**Searching crystals of three elements for a given minimum direct gap**

Target: a minimum direct gap of 0.85 eV, within 0.20 eV. Candidates: 11 crystals of three elements. Each is calculated in turn with WC in Quantum ESPRESSO. Structures had been relaxed with HSE06 before these calculations.

For every candidate the mean atomic mass is known in advance:

```
candidate  structure  mean atomic mass (u)
Hf2CN4         P-3m1                 60.72
Ba2SnO4       I4/mmm                 65.34
MgSiO3          Cmcm                 20.08
AlCuTe2        I-42d                 86.43
SiGeO4           I-4                 27.45
AlAgO2          R-3m                 41.71
SiC2N4         Pn-3m                 15.45
SrSnO3          Imma                 50.87
GeSn4Te5          I4                118.55
ScCuS2         I-42d                 43.16
AlAgSe2         R-3m                 73.20
```

Earlier results for crystals of three elements suggest that a higher mean atomic mass usually comes with a smaller minimum direct gap. The search uses this. For GeSn4Te5, the first candidate, the minimum direct gap comes out as 0.58 eV. Since the value is too low, AlAgSe2 is tried next for its lower mean atomic mass of 73.20 u. It gives 1.23 eV. Since the value is too high, AlCuTe2 is tried next for its higher mean atomic mass of 86.43 u. It gives 1.07 eV. The search ends here without a match. Going by the results so far and the search rule, the wanted crystal should have a mean atomic mass between 86.43 u and 118.55 u. None of the untried candidates falls in that range. The closest result was that of AlCuTe2, at 1.07 eV.